Runs with revTPSS in VASP were used to locate the share of Mg replaced by Cd at which the mean nearest-neighbour distance of MgO (rock salt) equals 2.21 Å to within 0.01 Å. The set of possible settings is fixed: 0, 25, 50, 75 and 100 %.

The first run is at 75 % and gives 2.32 Å.

The result lies above the target, so a second point is needed to find the direction. At 25 % the value is 2.21 Å. That meets the target within the tolerance, and the search ends there.